For 10 crystals that contain tin, the effective hole mass is computed one by one with r2SCAN+D3(BJ) using VASP, until a value of 0.59 mₑ within 0.02 mₑ is found. The band gap of each candidate is known from earlier calculations and is listed in the following table.

| candidate | structure | band gap (eV) |
|---|---|---|
| CdSnO2 | P4/nmm | 1.04 |
| AlSnPS | P3m1 | 1.05 |
| ZnCdSn2O4 | Imm2 | 0.99 |
| Sn5Se7S3 | P3m1 | 0.97 |
| PtSnS4 | P3m1 | 1.16 |
| HfSn3S8 | C2/m | 0.93 |
| ZnSn3O4 | I4mm | 1.50 |
| ZnSn3O4 | Pmm2 | 0.58 |
| HfSn2S6 | P-3m1 | 1.50 |
| TiSn2S6 | C2/m | 0.61 |

The choice is guided by earlier results for crystals that contain tin, in which the effective hole mass is mostly larger where the band gap is larger.

The first candidate is ZnCdSn2O4, and its effective hole mass comes out as 0.62 mₑ.

The value exceeds the target. Next, Sn5Se7S3 is chosen for its smaller band gap (0.97 eV), and 0.58 mₑ is obtained.

For Sn5Se7S3, 0.58 mₑ is found, which satisfies the target. In all, two runs were required.